Finding the strain along [11-20] under uniaxial stress that gives Ti2ReMoS8 (P3m1) the wanted mean nearest-neighbour distance

Using PBE+D3(BJ) in GPAW, we search for the strain along [11-20] under uniaxial stress that gives Ti2ReMoS8 (P3m1) a mean nearest-neighbour distance of 2.397 Å, within 0.001 Å. Calculations were possible only at 0, +1.2, +2.4 and +3.6 %.

We start at +1.2 %, which gives 2.402 Å. The value is above the target. With only one run we cannot tell which direction helps, so we try +2.4 % as well, which gives 2.399 Å. Going by a straight line through the last two runs, the target lies at about +3.2 %. So the next run is at +3.6 %, the nearest possible setting, which gives 2.396 Å. That is close enough to the target of 2.397 Å, and the search stops after three runs.